Among 12 crystals that contain aluminium, one with a band gap of 5.90 eV, within 0.20 eV, was to be found. Candidates were calculated one at a time with PBEsol in the unnamed code. The mean atomic mass is already known for every candidate and is listed below:

```
candidate             mean atomic mass (u)
AlBN2 (chalcopyrite)                  16.5
AlOOH (Pnma)                          15.0
AlO2 (Cmcm)                           19.7
LuAlO3 (P6_3/mmc)                     50.0
YbAl2Ni (Cmcm)                        71.4
ScAl (CsCl type)                      36.0
Ga3AlN4 (Cmm2)                        36.5
MnAl3 (Fm-3m)                         34.0
AlN (P1)                              20.5
Ti3Al (Fm-3m)                         42.6
AlBO3 (R-3c)                          17.2
AlGaInBAs4 (Cm)                       65.3
```

The candidates were chosen with the help of earlier results for crystals that contain aluminium, in which a higher mean atomic mass mostly goes together with a smaller band gap.

A value of 0.00 eV was obtained for Ti3Al, the first candidate.

Too low, so the search moved to a lower mean atomic mass, choosing AlOOH at 15.0 u. It gave 5.87 eV.

This crystal is therefore the one that was looked for, and the search was ended there.